This section searches 11 films with (11-20) faces for one whose ionisation energy is 5.720 eV, within 0.070 eV. Each candidate is calculated in turn with HSE06@PBE in GPAW 26.7.0. Before these calculations, the structures were relaxed with PBE. Earlier calculations give the following band gap for each of the candidates.

```
candidate	crystal structure	film	band gap (eV)
ZnBeTeS(11-20)	R3m	3.9 Å	4.06
AlH3(11-20)	R-3c	6.7 Å	3.34
BaSrF4(11-20)	R-3m	4.3 Å	7.72
AlInAs2(11-20)	R3m	8.4 Å	1.80
AlGaB2N4(11-20)	P3m1	7.2 Å	3.29
Al2GaSb2As(11-20)	P3m1	4.3 Å	2.10
Cd2SeS(11-20)	P3m1	4.3 Å	3.06
LiGaS2(11-20)	R3m	5.4 Å	3.37
MgGeN2(11-20)	P3m1	8.1 Å	1.86
Al2CS(11-20)	R3m	13.8 Å	1.69
CsRbF2(11-20)	R-3m	6.3 Å	5.81
```

In earlier results for films with (11-20) faces, a higher ionisation energy is mostly found together with a larger band gap. This helps in picking the next candidate.

1. The first result is that of LiGaS2(11-20): 6.829 eV.
2. With the value too high, a candidate with a smaller band gap follows. Al2CS(11-20), whose band gap is 1.69 eV, gives 5.277 eV.
3. A straight line through the last two results puts the target at a band gap of about 2.17 eV. Of the candidates left, Al2GaSb2As(11-20) comes nearest (2.10 eV), and it gives 5.514 eV.
4. This is below the target, and Cd2SeS(11-20) is chosen next for its larger band gap of 3.06 eV. It yields 6.668 eV.

The search stops without a match. Based on the values obtained so far, a suitable crystal would need a band gap from 2.10 eV to 3.06 eV, and no remaining candidate has one in that range. Of the crystals computed, Al2GaSb2As(11-20) came nearest, with 5.514 eV.